### Search over biaxial strain in the (001) plane for a given band gap of BN (zinc blende)

This search varies the biaxial strain in the (001) plane for BN (zinc blende). The target band gap is 4.234 eV, within 0.040 eV. Each run is a calculation with revTPSS in VASP 6.6.1. Only the settings -4.5, -3, -1.5 and 0 % can be computed.

The search starts at 0 %. The result is 4.311 eV. Run 1 was at an end of the available range. The value was too high. The search continues on the one remaining side. Setting -3 % gives 3.938 eV. Between -3 % and 0 % the value crosses the target. A run at -1.5 % follows and gives 4.129 eV. The search ends without a match. The target 4.234 eV lies between the results for -1.5 % and 0 %. These are neighbouring settings. Both results miss the tolerance. Setting 0 % comes closest, at 4.311 eV. Linear interpolation gives about -0.6 %.